At what thickness of a film with (0001) faces is the mean nearest-neighbour distance of Ga3Pt2 (P-3m1) equal to 2.544 Å, within 0.001 Å? We settle this with PET-MAD-S 1.6 calculations in UPET. Calculations can be done at 5.2, 10.4, 15.7 and 20.9 Å and at no other settings.

At 5.2 Å, the first result is 2.566 Å. We started at the edge of the range and landed too high. From here the search can only go one way, so we try 15.7 Å. This gives 2.552 Å. That step went the right way but not far enough, so we go further, to 20.9 Å. It gives 2.544 Å. That meets the target, so we stop after three runs.